We want the strain normal to the plane of TiW (CsCl type) to come to -1.367 %, within 0.100 %, by changing the biaxial strain in the (001) plane. Calculations with PW91 in ABINIT 10.8.3 show when it does. Keep in mind that runs can be done at -1, -0.5, +0.5 and +1 % and nowhere in between.

We start at -1 % and get 1.474 %. Because a crystal that is stretched in a plane usually gets thinner across it, a value that is too high points to -0.5 %. That run gives 0.723 %. Draw a straight line through the last two results: it hits the target near +0.89 %. The nearest setting we can use is +1 %, and it gives -1.418 %. This is within the tolerance, so the search stops here.

Here are all the runs from this text, in the order they were carried out.

| strain (%) | normal strain (%) |
|---|---|
| -1 | 1.474 |
| -0.5 | 0.723 |
| 1 | -1.418 |